We sought the strain along [11-20] under uniaxial stress at which the volume per atom of GaMo2C (P6_3/mmc) reaches 13.09 Å³, within 0.01 Å³, using PBEsol calculations in GPAW. Within this study, runs can be made at -0.75, 0, +0.75 and +1.5 % and at no other setting.

Starting from 0 %, we obtain 13.01 Å³. At this stage the result was too low. It is known that stretching a crystal usually gives it more volume, so +1.5 % was chosen next, giving 13.09 Å³. Since this result is within the tolerance, no further runs were needed. In total, the search took two runs.